Finding the share of Si replaced by Ge that gives Si3SnO8 (C2/m) the wanted density

The aim here is to find the share of Si replaced by Ge at which Si3SnO8 (C2/m) has a density of 6.057 g/cm³, to within 0.060 g/cm³, using PBEsol in ABINIT 10.8.3. The choice is restricted to the settings 0, 33.3, 66.7 and 100 %, since runs are possible at these values only.

At 100 %, the starting point, the result is 6.379 g/cm³. Next came 66.7 %, which gave 6.025 g/cm³. It was chosen because the first run, made at the outermost setting, had produced a value that was too high, leaving only the settings on one side. That is within the tolerance, so the search stops here. If we interpolate between the runs, the point where the result equals 6.057 g/cm³ lies near 69.7 %.